### Tuning the volume per atom of Mg3HgTe3S (Pmm2) by strain along [100] under uniaxial stress

My aim in this section is to find the strain along [100] under uniaxial stress at which Mg3HgTe3S (Pmm2) attains a volume per atom of 30.971 Å³, to within 0.009 Å³. The calculations were done with PBEsol, using VASP. The available data are limited to the settings -1, -0.5, 0, +0.5 and +1 %.

The first run, at 0 %, gives 30.886 Å³. The search has so far produced a value that is too low. As stretching a crystal usually gives it more volume, the setting to try next is +1 %. Its result is 30.976 Å³. The result falls within the tolerance, and two runs were enough to reach it.